Which of the crystals with the rock-salt structure reaches a chosen lattice parameter a

Among 16 crystals with the rock-salt structure, we seek a lattice parameter a of 5.041 Å, allowing a deviation of 0.080 Å. Calculations with PBEsol in Quantum ESPRESSO proceed one candidate at a time. Each candidate comes with a known mean atomic mass, listed here.

```json
[
  {"candidate": "HgTe", "mean atomic mass (u)": 164.09},
  {"candidate": "InSe", "mean atomic mass (u)": 96.90},
  {"candidate": "HgSe", "mean atomic mass (u)": 139.78},
  {"candidate": "LiCl", "mean atomic mass (u)": 21.20},
  {"candidate": "CuCl", "mean atomic mass (u)": 49.50},
  {"candidate": "HgS", "mean atomic mass (u)": 116.33},
  {"candidate": "YS", "mean atomic mass (u)": 60.48},
  {"candidate": "BeTe", "mean atomic mass (u)": 68.31},
  {"candidate": "HfAs", "mean atomic mass (u)": 126.71},
  {"candidate": "LiO", "mean atomic mass (u)": 11.47},
  {"candidate": "MoN", "mean atomic mass (u)": 54.98},
  {"candidate": "WP", "mean atomic mass (u)": 107.41},
  {"candidate": "NiSi", "mean atomic mass (u)": 43.39},
  {"candidate": "VN", "mean atomic mass (u)": 32.47},
  {"candidate": "CrP", "mean atomic mass (u)": 41.48},
  {"candidate": "ScBi", "mean atomic mass (u)": 126.97}
]
```

Earlier results for crystals with the rock-salt structure show that those with a higher mean atomic mass mostly have a larger lattice parameter a. This guides the choice of candidates. We take ScBi first and obtain a lattice parameter a of 5.937 Å. Too high a value calls for a lower mean atomic mass. With 60.48 u, YS fits, and its calculation yields 5.457 Å. This result is too high, so we turn to a crystal with a lower mean atomic mass: VN, whose mean atomic mass is 32.47 u. It gives 4.073 Å. From a linear estimate through the last two points, the target requires a mean atomic mass near 52.06 u. The nearest remaining candidate is CuCl, at 49.50 u, which gives 4.995 Å. This is the crystal the search looks for, and the search ends after four runs.